## The strain along [010] under uniaxial stress at which Co7Ru (Amm2) reaches a given volume per atom

At what strain along [010] under uniaxial stress does the volume per atom of Co7Ru (Amm2) come to 11.550 Å³, within 0.010 Å³? This is answered by calculations with SevenNet-l3i5, carried out in SevenNet 0.13.0. The data set contains runs for -1, 0, +1 and +2 %, and for no other settings.

The first setting tried is 0 %, and the result is 11.397 Å³.

At this point the value is too low. The search continues on the side given by the fact that stretching a crystal usually gives it more volume, which leads to +2 % and a result of 11.547 Å³.

The result is within the tolerance, so the search stops here.